### Selecting from crystals of space group Cmm2 by Debye temperature

Using tblite 0.8.0 with GFN1-xTB, the workflow calculates the Debye temperature of 10 crystals of space group Cmm2 one by one until it finds a value of 282 K, within 7 K.

The following table gives the mean nearest-neighbour distance of the candidates, taken from calculations made earlier.

```
candidate    mean nearest-neighbour distance (Å)
In4As3P                                   2.6032
Al2In2AsP3                                2.4294
Al2Ga2SbAs3                               2.4610
Ga2In2AsP3                                2.4599
Si3Ge2PbC2                                2.1417
Si5Sn2Pb                                  2.4979
Si5GeSn2                                  2.4515
Si5Sn3                                    2.4715
Si21Ge2Sn                                 2.4141
Si3Ge2SnC2                                2.1092
```

For crystals of space group Cmm2, a larger mean nearest-neighbour distance has mostly been found together with a lower Debye temperature in earlier results. The search uses this to decide which candidate to calculate next.

The search starts with Si3Ge2PbC2, and the calculation gives 376 K.

This is too high, so the next candidate should have a larger mean nearest-neighbour distance. The choice is Si21Ge2Sn, whose mean nearest-neighbour distance is 2.4141 Å, and it gives 416 K.

Contrary to the rule of thumb, Si21Ge2Sn lands further from the target, so the mean nearest-neighbour distance cannot be the only factor. The search goes on. Since the result lies above the target, a crystal with a larger mean nearest-neighbour distance is taken next: In4As3P, at 2.6032 Å, which gives 188 K.

Drawing a straight line through the two most recent results places the target near a mean nearest-neighbour distance of 2.5252 Å. The nearest remaining crystal is Si5Sn2Pb, at 2.4979 Å, which yields 241 K.

Following a straight line through the previous two results, the target should lie at a mean nearest-neighbour distance near 2.4164 Å. Of the crystals not yet calculated, Al2In2AsP3 (2.4294 Å) is closest, giving 282 K.

The result matches the target of 282 K within the tolerance, so the search stops with this crystal.